Among 10 crystals of three elements, one with a minimum direct gap of 2.4 eV is sought, within 0.1 eV. The candidates are calculated one by one with PBE+D3(BJ) in SIESTA 5.4.2. For reference, the table gives the formation energy of all candidates. The numbers are from earlier calculations.

<table>
<tr><th>candidate</th><th>formation energy (eV/atom)</th></tr>
<tr><td>SnSeS (Cm)</td><td>−0.47</td></tr>
<tr><td>MgSiO3 (R-3)</td><td>−2.79</td></tr>
<tr><td>AlInAs2 (F-43m)</td><td>−0.30</td></tr>
<tr><td>CdSnO2 (P4mm)</td><td>−1.10</td></tr>
<tr><td>CaZn3O4 (P-43m)</td><td>−1.93</td></tr>
<tr><td>Mg3HgO4 (Cmmm)</td><td>−2.20</td></tr>
<tr><td>MgCdCl4 (C2/m)</td><td>−1.70</td></tr>
<tr><td>Ga8As3P5 (Pm)</td><td>−0.35</td></tr>
<tr><td>Mg4CdTe5 (R3m)</td><td>−0.70</td></tr>
<tr><td>Mg3ZnO4 (Cmmm)</td><td>−2.55</td></tr>
</table>

Candidates are chosen with one trend in mind. In earlier results for crystals of three elements, those with a higher formation energy mostly show a smaller minimum direct gap.

First, AlInAs2 is calculated. It gives 0.7 eV.

The last result is too low. A lower formation energy should help, so CdSnO2 (−1.10 eV/atom) is calculated. It gives 1.2 eV.

This is too low. So a crystal with a lower formation energy is next: MgCdCl4, with −1.70 eV/atom. It gives 4.1 eV.

The search stops with no crystal found. To fit, a crystal would need a formation energy of at least −1.70 eV/atom and at most −1.10 eV/atom. This follows from the results of three runs and from the rule used to pick candidates. No remaining candidate has such a formation energy. The nearest value came from CdSnO2, which has 1.2 eV.